**Finding the biaxial strain in the (001) plane that gives Mg3TeC (Pm-3m) a chosen in-plane stress**

The aim here is an in-plane stress of -1.958 GPa for Mg3TeC (Pm-3m), to within 0.300 GPa, by adjusting the biaxial strain in the (001) plane. Each trial is a calculation with PBEsol in VASP. Only the following settings can be computed: -1.6, -0.8, +0.8 and +1.6 %.

The search opens at +1.6 %, with a result of 2.194 GPa.
The value so far is too high. Since more stretching needs more tensile stress, the next setting to try is -0.8 %, on the side this points to. It gives -1.216 GPa.
If the result changed in a straight line, the target would lie at about -1.32 %. The run at -1.6 %, the nearest available setting, gives -2.522 GPa.
Here the search comes up empty. The results for -1.6 % and -0.8 % lie on either side of -1.958 GPa, and there is no setting between them to try. Neither is within the tolerance, though -1.6 % is the closer one, with -2.522 GPa. Joining the two results with a straight line gives an estimate of about -1.25 %.